We have 15 crystals of space group Cmmm. We want one whose formation energy is −0.477 eV/atom, give or take 0.100 eV/atom. The formation energy comes from PBE calculations in CP2K, one crystal after another. Each candidate has a known mean atomic mass, as follows:

| candidate | mean atomic mass (u) |
|---|---|
| In3Ag5O4 | 78.98 |
| Sc4AlInN6 | 33.81 |
| Co3Rh | 69.93 |
| Ta2NbRuO8 | 56.99 |
| W5Mo | 169.19 |
| Nb8N5 | 62.56 |
| ZrSnS4 | 56.36 |
| HfTiO4 | 48.39 |
| ZrHfS4 | 66.33 |
| HfTaCo4Ge4 | 88.57 |
| CaZnAl8Co2 | 36.60 |
| W2TeS6O3 | 61.30 |
| HfVO4 | 48.90 |
| TaW | 182.39 |
| WMoO4 | 57.30 |

We use a trend from earlier results. In crystals of space group Cmmm, the formation energy is mostly higher when the mean atomic mass is higher.

For Ta2NbRuO8, the first candidate, the formation energy is −2.330 eV/atom. Since the result is too low, we choose a crystal with a higher mean atomic mass. This is W5Mo, at 169.19 u. Its result is 0.003 eV/atom. Since the result is too high, we choose a crystal with a lower mean atomic mass. This is HfTaCo4Ge4, at 88.57 u. Its result is −0.156 eV/atom. This is too high. So the next crystal should have a lower mean atomic mass. We take In3Ag5O4, with mean atomic mass 78.98 u. It gives −0.426 eV/atom. That matches the target. The search stops here.